**Searching crystals of space group Cmme for a chosen volume per atom**

This search goes through 10 crystals of space group Cmme to find one with a volume per atom of 11.4 Å³, within 0.6 Å³. The volume per atom is calculated with LDA in SIESTA, one candidate at a time.

Before starting, here is the mean atomic mass of each candidate, which is already known.

| candidate | mean atomic mass (u) |
|---|---|
| WMo | 139.9 |
| ScGeSbTe4 | 107.1 |
| Cd3BiAs | 124.2 |
| Mg3CO | 20.2 |
| Fe2Ni | 56.8 |
| FeCoNiW | 89.3 |
| Al2CoCu | 44.1 |
| Cd3AsP | 88.6 |
| Al2CuIr | 77.4 |
| Al2CuRu | 54.6 |

Since earlier results for crystals of space group Cmme show that a higher mean atomic mass mostly comes with a larger volume per atom, the mean atomic mass gives us a hint about where to look. Starting with Cd3BiAs, the calculation yields 26.4 Å³. Because the result is too high, we choose Al2CoCu, whose mean atomic mass of 44.1 u is lower. Its result is 11.7 Å³. Here we have found the crystal we wanted, after two runs.